### Finding the biaxial strain in the (10-10) plane that gives Co3PdSi4 (R3) a chosen density

For Co3PdSi4 (R3), we search for the biaxial strain in the (10-10) plane that brings the density to 7.24 g/cm³, allowing a deviation of 0.02 g/cm³. All runs use WC in SIESTA. Only the following settings are available for runs: -2, -1, 0, +1 and +2 %.

The first run, at 0 %, gives 7.16 g/cm³.

The value so far is too low. Since stretching a crystal usually lowers its density, the next setting should be −1 %. The run at −1 % gives 7.24 g/cm³. Since this is within the tolerance, the search is finished after two runs.